Searching crystals of space group Pm-3m for a target density

Among 11 crystals of space group Pm-3m, the aim is to find one with a density of 12.5 g/cm³, within 0.4 g/cm³, by calculating the density with PBEsol in VASP for one candidate after another.

For every candidate the mean atomic mass is already known, as listed below.

```
candidate  mean atomic mass (u)
Hg                        200.6
Li3ClO                     14.5
P                          31.0
Cl                         35.5
Ni                         58.7
Ti                         47.9
Se                         79.0
Zr                         91.2
Li                          6.9
Te                        127.6
Hf                        178.5
```

The choice is guided by earlier results for crystals of space group Pm-3m: in these, a higher mean atomic mass mostly comes with a higher density.

The search starts with Li3ClO, which gives 2.1 g/cm³.

With the result below the target, Hf is chosen for its higher mean atomic mass of 178.5 u. It gives 12.5 g/cm³.

The crystal thus meets the target within the tolerance, and the search ended.